The aim is to find the biaxial strain in the (10-10) plane at which the in-plane stress of Pr2O3 (P-3m1) equals 1.5 GPa to within 0.2 GPa. Calculations were performed with PBE in VASP. The computed settings are restricted to -2, -1, +1 and +2 %.

A first run was made at −2 %. It gives −2.1 GPa.
It is known that more stretching needs more tensile stress. As the value so far is too low, the next run used +1 % and yielded 1.1 GPa.
Moving on in the same direction to +2 % gives 2.0 GPa.
The results at the neighbouring settings +1 % and +2 % enclose the target of 1.5 GPa, and both miss it by more than the tolerance. The closest value, 1.1 GPa, belongs to +1 %. Linear interpolation places the target near +1.4 %.